# Screening crystals that contain hafnium for a target mean nearest-neighbour distance

This search covers 11 crystals that contain hafnium. We seek a mean nearest-neighbour distance of 1.99 Å within 0.02 Å. Each candidate is calculated in turn with PET-OMAD-S in UPET 0.3.1.

We already know the mean atomic mass of all candidates. The table shows it.

| candidate | mean atomic mass (u) |
|---|---|
| ZrHfSi2S2 (P4mm) | 65.0 |
| K2HfF6 (C2/c) | 41.2 |
| Li2HfF6 (P-31m) | 34.0 |
| Hf3TiO8 (Amm2) | 59.3 |
| Hf3TaC4 (Pm-3m) | 95.6 |
| Hf3AlN2 (Immm) | 98.4 |
| HfAl2Ru (F-43m) | 83.4 |
| HfWSi (Ima2) | 130.1 |
| HfTaWN3 (P3m1) | 97.6 |
| HfVCN (R3m) | 63.9 |
| ZrHf2N2 (R-3m) | 95.2 |

Earlier results for crystals that contain hafnium show that a higher mean atomic mass mostly goes with a larger mean nearest-neighbour distance. This guides the choice. A first calculation, for HfAl2Ru, gives 2.73 Å. This is too high, so a crystal with a lower mean atomic mass is next: K2HfF6, with 41.2 u. It gives 2.20 Å. Too high, so a crystal with a lower mean atomic mass is tried: Li2HfF6, at 34.0 u, which gives 2.01 Å. The tolerance is met. The search is complete after three runs.